## Finding the strain along [11-20] under uniaxial stress that gives ZnS (wurtzite) a chosen mean nearest-neighbour distance

Calculations with LDA in SIESTA are used to find at which strain along [11-20] under uniaxial stress the mean nearest-neighbour distance of ZnS (wurtzite) equals 2.3024 Å, within 0.0006 Å. Calculations are available only at -3, -2, -1 and 0 %.

The calculation at 0 %, the first in the series, gives 2.3117 Å. The value found up to this point is too high. Stretching a crystal usually moves its atoms apart, so the search moves to -1 %, where the result is 2.3069 Å. A straight line through the last two runs reaches the target at about -1.9 %. The nearest available setting is -2 %, which gives 2.3026 Å. That is within the tolerance: -2 % gives 2.3026 Å. In all, three runs were needed.